The task: find the pressure at which HfWMoN3 (Imm2) has a mean nearest-neighbour distance of 1.9975 Å, within 0.0005 Å. We calculate with r2SCAN in the unnamed code. We treat the settings as a discrete list: 0, 2.5, 5 and 7.5 GPa. A run at any value outside this list is not possible.

We begin at 0 GPa, which gives 2.0009 Å.
The last value is too high, and pressure usually brings the atoms closer together. So we step to 2.5 GPa, where the calculation returns 1.9974 Å.
We are now within the tolerance, so no further run is needed. The search takes two runs in total.